Finding the pressure that gives LiI (rock salt) a chosen mean nearest-neighbour distance

Our task is to find the pressure for which the mean nearest-neighbour distance of LiI (rock salt) comes to 2.952 Å, allowing a deviation of 0.007 Å. The calculations are done with PBE in ABINIT. Keep in mind that the search is limited to the settings 0, 1, 2, 3 and 4 GPa, because runs can only be carried out at these.

Our first calculation is at 3 GPa. The result is 2.896 Å. The result so far is too low. Since pressure usually brings the atoms closer together, the next setting should lie on the side that corrects this, so we ran 1 GPa, which gave 2.965 Å. At 1 GPa we were on one side of the target and at 3 GPa on the other. The next run, at 2 GPa, sits between the two and gives 2.928 Å. No available setting gives a result within the tolerance. The neighbouring settings 1 GPa and 2 GPa bracket the target of 2.952 Å, yet both miss it. Of the two, 1 GPa comes closest, at 2.965 Å. Interpolating linearly between them, we would expect the target near 1.4 GPa.